Search over strain along [010] under uniaxial stress for a wanted band gap of ZrCl4 (P2/c)

The strain along [010] under uniaxial stress at which the band gap of ZrCl4 (P2/c) reaches 3.27 eV, within 0.01 eV, was determined by calculations with LDA in GPAW 26.7.0. The crystal structures had been relaxed with PBE+D3(BJ) before these calculations were made. The settings at which runs are possible are limited to -4.5, -3, -1.5 and 0 %.

A value of 3.22 eV was obtained from the first run, at −4.5 %. Since the first run already used an extreme setting and its value came out too low, the search could only continue in one direction. The next run was made at −3 %, which gave 3.27 eV. The target of 3.27 eV is met within the tolerance, so no further runs were needed.